The task is to locate the strain along [0001] under uniaxial stress for which the volume per atom of MnCo (WC type) equals 9.910 Å³, with a tolerance of 0.020 Å³. All runs use PBEsol in SIESTA. Calculations are available only at -3, -1.5, 0, +1.5 and +3 %, so the question can be answered only for these settings.

A first calculation is made at 0 % and gives 10.063 Å³. Given that stretching a crystal usually gives it more volume, and that the present value is too high, the setting -1.5 % follows. Its result is 9.997 Å³. According to a linear estimate from the last two runs, the target lies at about -3.5 %. A run at the nearest available setting, -3 %, gives 9.912 Å³. This lies within the tolerance, and the search ends.

The runs described above are listed below in the order in which they were carried out.

```
strain (%),volume per atom (Å³)
0,10.063
-1.5,9.997
-3,9.912
```